Which biaxial strain in its plane gives the wanted band gap for SnSe (single layer)

I looked for the biaxial strain in its plane at which SnSe (single layer) has a band gap of 0.748 eV, within 0.009 eV. The runs used PBE in FLEUR. The structures were relaxed with PBEsol before these calculations. We can only run it at -2, -1, 0, +1 and +2 %.

I began with a run at 0 %. It came out at 0.777 eV.

That is too high. One run doesn't tell which way to go, so I ran a second one at +2 %. It gave 0.960 eV.

The value moved away from the target, so I turned around. A run at -1 % gave 0.732 eV.

I could not reach 0.748 eV. The neighbouring settings -1 % and 0 % bracket it, but both results are outside the tolerance. -1 % is closest, with 0.732 eV. A straight line between them crosses the target near -0.6 %.